# Screening crystals of space group Pmm2 for a target minimum optical phonon frequency

Target: a minimum optical phonon frequency of 69 cm⁻¹, within 3 cm⁻¹, among 13 crystals of space group Pmm2. Each candidate is calculated in turn with PET-OMat-S in UPET 0.3.1. Earlier calculations provide the bulk moduli below for the candidates.

```
candidate    bulk modulus (GPa)
Fe2NiPd                   150.6
CoCu4Ag3                  115.2
TaCrMo2P4                 199.3
CoNiCuIr                  188.5
NiPdPtRu3                 244.0
ZnPbSbP                    45.0
CuPdSnBi                   78.2
Nb3Co2NiRu6               238.6
TiTaV2Si4                 158.9
In2Cu3Ag3                  90.4
Ni3Ru5                    255.7
InTlAsP                    46.1
CuPd5Sn2                  144.3
```

For crystals of space group Pmm2, earlier results show bulk moduli and minimum optical phonon frequencies rising together in most cases, and the choice of candidates follows this. CoCu4Ag3 comes first and gives 82 cm⁻¹. This is too high, so a crystal with a lower bulk modulus is next: CuPdSnBi, at 78.2 GPa. It gives 39 cm⁻¹. Linear estimation from the last two results suggests a bulk modulus near 104.0 GPa. Among the remaining crystals, In2Cu3Ag3 with 90.4 GPa is closest and gives 68 cm⁻¹. The result meets the target of 69 cm⁻¹ within tolerance, and the search ends with this crystal after three runs.